For Ti3Mo2C2N3 (R3m), the pressure giving a density of 6.745 g/cm³, within 0.020 g/cm³, was sought. The runs used PET-OMat-S in UPET. Runs were available for 0, 4, 8, 12 and 16 GPa, and only for these.

Starting at 0 GPa, the calculation returned 6.663 g/cm³.

It is known that pressure raises the density. With the value too low, 4 GPa was chosen next and gave 6.759 g/cm³. Since this met the target within the tolerance, the search was complete after two runs.